The aim is to find which of 9 crystals that contain bismuth has a band gap of 4.312 eV within 0.100 eV. Calculations with PBE0@PBE in GPAW 26.7.0 treat the candidates one after the other. The crystal structures come from a prior relaxation with r2SCAN. For every candidate, the mean atomic mass is already known and appears in the table below.

<table>
<tr><th>candidate</th><th>structure</th><th>mean atomic mass (u)</th></tr>
<tr><td>Sr2TaBiO6</td><td>R-3</td><td>66.1</td></tr>
<tr><td>Cs2RbBiF6</td><td>Fm-3m</td><td>67.4</td></tr>
<tr><td>Y3BiSe2O4</td><td>Amm2</td><td>69.8</td></tr>
<tr><td>NaHf2BiO6</td><td>P4/mmm</td><td>68.5</td></tr>
<tr><td>AlBiO3</td><td>R3m</td><td>56.8</td></tr>
<tr><td>Bi3AsSe3</td><td>R3m</td><td>134.1</td></tr>
<tr><td>Ba2TaBiO6</td><td>R-3</td><td>76.1</td></tr>
<tr><td>SnPbBi2Cl2O4</td><td>Amm2</td><td>87.9</td></tr>
<tr><td>Sr6BiSbN2</td><td>Fm-3m</td><td>88.4</td></tr>
</table>

The choice of candidates follows a trend seen in earlier results for crystals that contain bismuth. In these, a higher mean atomic mass usually comes with a smaller band gap.

We start with Cs2RbBiF6 and obtain a band gap of 6.880 eV. The result lies above the target, which points to Sr6BiSbN2 with its higher mean atomic mass of 88.4 u. It yields 1.768 eV. From a straight line through the two most recent results, the target corresponds to a mean atomic mass of about 77.9 u. The closest remaining crystal is Ba2TaBiO6 (76.1 u), with a result of 4.402 eV. This makes it the crystal sought, and the search stops here.